The question here is at which biaxial strain in the (0001) plane the density of SiO2 (P3_221) reaches 2.449 g/cm³, within 0.006 g/cm³. We'll answer it with Tersoff calculations in LAMMPS 22 Jul 2025. We can only run it at -2.4, -1.2, 0, +1.2 and +2.4 %, so those are the settings to pick from.

Starting at 0 %, we get 2.421 g/cm³. We know that stretching a crystal usually lowers its density. With the current value too low, the sensible next step is -1.2 %, and that gives 2.450 g/cm³. That's within the tolerance of the target, so we can stop here.